### Finding a crystal with a given transverse speed of sound among crystals of space group Pmmm

Among 12 crystals of space group Pmmm, I searched for one whose transverse speed of sound is 2.585 km/s to within 0.040 km/s. Each candidate was calculated separately with SevenNet-l3i5 in SevenNet 0.13.0.

The volume per atom of each candidate is known from earlier calculations and is listed below.

| candidate | volume per atom (Å³) |
|---|---|
| Nb3VO8 | 12.0 |
| AlCuAgPt | 14.8 |
| MnFeNiPt | 12.7 |
| Al8Co3Ir5 | 12.9 |
| TiTaAl2 | 16.5 |
| CoNiPt2 | 13.4 |
| FeCoPd2 | 13.4 |
| MnFeCoPt | 12.5 |
| Cd3CS | 21.3 |
| Ti2AlCu | 15.1 |
| Fe3Ni8Au | 11.7 |
| FeCoAuPd | 14.2 |

Earlier results for crystals of space group Pmmm link the two properties: a larger volume per atom mostly means a lower transverse speed of sound. I pick the candidate accordingly.

My first calculation was for MnFeNiPt. It gave 2.149 km/s. To bring the value up, I picked Fe3Ni8Au, with a smaller volume per atom (11.7 Å³), and got 2.601 km/s. That matches the target of 2.585 km/s within the tolerance, so this is the crystal I was after.